### Screening crystals with the wurtzite structure for a target maximum zone-centre phonon frequency without LO shift

This entry follows a search through 13 crystals with the wurtzite structure for a maximum zone-centre phonon frequency without LO shift of 100.99 cm⁻¹, within 20.00 cm⁻¹. Each candidate is calculated in turn with CHGNet 0.3.0, using the chgnet package.

Earlier calculations give the volume per atom of each candidate, listed below.

```
candidate  volume per atom (Å³)
LiF                       10.60
ZnS                       20.28
GaP                       20.82
CuH                        8.06
ZnO                       12.40
GaAs                      23.97
CdS                       26.23
SiSn                      27.76
HgS                       26.99
CdTe                      36.56
SiC                       10.51
HgSe                      30.83
LiI                       33.81
```

In earlier results for crystals with the wurtzite structure, the ones with a larger volume per atom have mostly had a lower maximum zone-centre phonon frequency without LO shift. We use this to pick the next candidate. The search begins with SiC, at 665.04 cm⁻¹. Since that is too high, we pick SiSn, whose volume per atom is larger at 27.76 Å³. Its result is 299.46 cm⁻¹. Too high. We move to a larger volume per atom and try LiI (33.81 Å³), which gives 253.50 cm⁻¹. The result is above the target, so the next candidate should have a larger volume per atom. CdTe, with 36.56 Å³, comes out at 104.73 cm⁻¹. So this is the crystal we were looking for.